Among 10 crystals that contain boron, one with a transverse speed of sound of 4.1 km/s within 0.1 km/s is searched for. Each candidate is calculated in turn with PET-OMAD-S using UPET. The table below lists the volume per atom of every candidate, as obtained in earlier calculations.

| candidate | structure | volume per atom (Å³) |
|---|---|---|
| Ga3BP4 | P-43m | 17.628 |
| Nb6B3C | Amm2 | 12.203 |
| Al6GaBSb8 | P-42m | 27.453 |
| CuBSe2 | P3m1 | 17.129 |
| HfTaB4 | Pmmm | 9.330 |
| HfAlB4 | Pmmm | 9.170 |
| Ga2BAs2P | Imm2 | 18.328 |
| B12Bi2SbAs3P6 | Pm | 13.691 |
| Y3ZrB8 | P6/mmm | 11.334 |
| GaB12C2 | R-3m | 7.792 |

Among crystals that contain boron, a larger volume per atom has mostly been found together with a lower transverse speed of sound in earlier calculations, and the search is guided accordingly.

1. Nb6B3C is calculated first, giving 4.3 km/s.
2. Since the value is too high, B12Bi2SbAs3P6 is calculated next for its larger volume per atom of 13.691 Å³. The result is 4.2 km/s.

This matches 4.1 km/s within the tolerance, so the search is concluded with this crystal.